Exercise: which of 14 crystals that contain titanium has a Debye temperature of 1129 K, within 20 K? The Debye temperature is calculated one candidate at a time with PET-OMAD-S in UPET. Known values of the mean atomic mass for the candidates are as follows.

| candidate | structure | mean atomic mass (u) |
|---|---|---|
| Ti2VC3 | P-3m1 | 30.45 |
| HfTi2C2N | P-3m1 | 52.04 |
| BaTiF6 | R-3m | 37.40 |
| Ti3V3GaGe | R3 | 54.85 |
| Ti2VCN2 | Imm2 | 31.12 |
| Ti5Ru4W | P4/mmm | 82.75 |
| MgTiB4 | Pmmm | 19.24 |
| ZrTiCN | P4/mmm | 41.28 |
| TiN | rock salt | 30.94 |
| Ti3Hg | Pm-3n | 86.05 |
| Ti2NbCN2 | P3m1 | 38.11 |
| Ti3InN4 | Pm-3m | 39.31 |
| Ti3V2N5 | R-3m | 31.55 |
| TiSn3Te3SeS4 | Cm | 82.83 |

In earlier results for crystals that contain titanium, crystals with a higher mean atomic mass mostly have a lower Debye temperature. This rule, which applies to crystals that contain titanium, directs the search.

1. A first calculation, for Ti3Hg, yields a Debye temperature of 378 K.
2. The result falls short of the target. We therefore choose MgTiB4, whose mean atomic mass is lower (19.24 u), and obtain 1126 K.

The condition is satisfied, and the search is complete after two runs.